Candidates: 12 crystals that contain germanium. Target: a mean nearest-neighbour distance of 2.331 Å, within 0.030 Å. Method PET-OMat-S, code UPET, one candidate per run. The following table gives the known mean atomic mass of every candidate.

| candidate | structure | mean atomic mass (u) |
|---|---|---|
| Si5GeSnC5 | P3m1 | 32.7 |
| Si2Ge4Sn3C | Imm2 | 71.5 |
| Si8Ge3Sn | P1 | 46.8 |
| BeGeAs2 | R3m | 57.9 |
| MgGeN2 | R3m | 31.2 |
| Hf2TaSi2Ge4 | C222 | 98.3 |
| VNiSiGe | Pmn2_1 | 52.6 |
| LaNi2Ge2 | Fmmm | 80.3 |
| GeSn2N4 | R3m | 52.3 |
| Sc2Ge3Te3Se3 | C2/m | 84.3 |
| TiAgGe | I4/mmm | 76.1 |
| WMoSi2Ge2 | C2/m | 80.2 |

The choice follows a trend seen in earlier results for crystals that contain germanium: where the mean atomic mass is higher, the mean nearest-neighbour distance is mostly larger.

Run 1 is Sc2Ge3Te3Se3. Its mean nearest-neighbour distance is 2.784 Å. This is too high, so the next candidate has a lower mean atomic mass: GeSn2N4, with 52.3 u. It gives 2.037 Å. The straight line through the last two results reaches the target at a mean atomic mass of about 64.9 u, and Si2Ge4Sn3C (71.5 u) is closest among those left. It gives 2.314 Å. This is the crystal that was looked for, after three runs.